Identification of a crystal with a target elastic constant C13 among crystals of four elements

Calculations with MACE-MPA-0 in MACE 0.3.16 are used to search 16 crystals of four elements for one with an elastic constant C13 of 24.5 GPa, within 4.0 GPa. Only one candidate is calculated at a time.

The following values of the volume per atom are available from earlier calculations.

| candidate | structure | volume per atom (Å³) |
|---|---|---|
| ScAlBN3 | P3m1 | 10.24 |
| Sc2PbB2O7 | R32 | 17.19 |
| ScAlBi2O6 | R-3 | 12.76 |
| Mg2ZnCdO4 | P4mm | 11.10 |
| Zr2HfSnS8 | I-4 | 20.98 |
| FeCo2Ni4Pt | P4mm | 11.74 |
| Ti3NiPt2Ge3 | I-4m2 | 17.16 |
| TiCrSiN | R3m | 11.41 |
| Ba2TaPbO6 | P4/mmm | 16.16 |
| InAgAsCl | R3m | 28.91 |
| AlAgSeS | R3m | 24.19 |
| BaSr2Sn3O9 | P-3m1 | 14.14 |
| Ba2TaGaO6 | P4/mmm | 13.83 |
| Mg2ZrTiO6 | R3 | 11.32 |
| Ag6IClO2 | P4/mmm | 19.11 |
| Ni6SiGeSn | P-6 | 12.77 |

Earlier results for crystals of four elements show that those with a larger volume per atom mostly have a lower elastic constant C13. This is used to guide the choice of the next candidate.

A first calculation is made for AlAgSeS, giving 37.5 GPa. The value lies above the target. A candidate with a larger volume per atom is therefore needed, and InAgAsCl, with 28.91 Å³, is calculated, giving 23.9 GPa. This crystal is therefore the one sought, and the search is ended.